I need the biaxial strain in the (0001) plane at which TiSnS4 (P3m1) has a mean nearest-neighbour distance of 2.505 Å, with a tolerance of 0.002 Å. To find it I ran PBE+D3(BJ) calculations in VASP at several settings. Only the following settings can be run: -2, -1, 0, +1 and +2 %.

At 0 % the result is 2.497 Å. The value so far is too low. Since stretching a crystal usually moves its atoms apart, I moved to +2 %, which gave 2.514 Å.

A straight line through the last two runs reaches the target at about +0.9 %. The nearest available setting is +1 %, which gives 2.505 Å. The result is within tolerance of the target, so no further runs are needed. Total: three runs.